The aim was to find which of 9 indium-doped crystals had a substitution energy of −0.92 eV, within 0.10 eV. The substitution energy was calculated for one candidate at a time with PBE in VASP.

Values of distance to the site's neighbours for all candidates were available from earlier calculations and are tabulated below.

| candidate | crystal structure | defect | mean distance to neighbours (Å) |
|---|---|---|---|
| ZrHfSi2O8 | I-4 | In-doped, cell of 24 atoms | 2.0326 |
| Si3C | R3m | In-doped, cell of 28 atoms | 2.3472 |
| SrNb2PbO6 | P4/mmm | In-doped, cell of 40 atoms | 2.9545 |
| HfZn2 | cubic Laves | In-doped, cell of 24 atoms | 2.7070 |
| Mg3ZnO4 | Pm-3m | In-doped, cell of 32 atoms | 2.2262 |
| Al10WMo | P312 | In-doped, cell of 36 atoms | 2.8599 |
| SnSe | rock salt | In-doped, cell of 32 atoms | 3.0361 |
| ZrSn2S6 | – | In-doped, sheet, cell of 27 atoms | 2.6696 |
| Zn5CdO6 | Pmm2 | In-doped, cell of 24 atoms | 2.1161 |

The search drew on earlier results for indium-doped crystals, in which a larger distance to the site's neighbours mostly coincided with a lower substitution energy.

The search began with In-doped Si3C, which gave −0.37 eV. Since the value exceeded the target, In-doped ZrSn2S6 was chosen for its larger distance to the site's neighbours of 2.6696 Å. Its result was 0.68 eV. In-doped ZrSn2S6 did not follow the rule of thumb: its result moved away from the target. Factors besides the distance to the site's neighbours played a part, and further candidates were calculated. Since the value exceeded the target, In-doped SrNb2PbO6 was chosen for its larger distance to the site's neighbours of 2.9545 Å. Its result was −0.87 eV. The search ended with In-doped SrNb2PbO6, which gave −0.87 eV and met the target.